I ask at which strain along [010] under uniaxial stress the uniaxial stress of Cd2TeSe (Cm) reaches −0.6 GPa, within 0.1 GPa, and answer it with PET-MAD-S 1.6 calculations in UPET. I can only run calculations at the following settings: -3, -1.5, +1.5 and +3 %.

At +1.5 % the result is 0.5 GPa. So far the result is too high. It is known that more stretching needs more tensile stress. This points me to −1.5 %, and that run gives −0.6 GPa. The result falls inside the tolerance, and I stop the search at this point.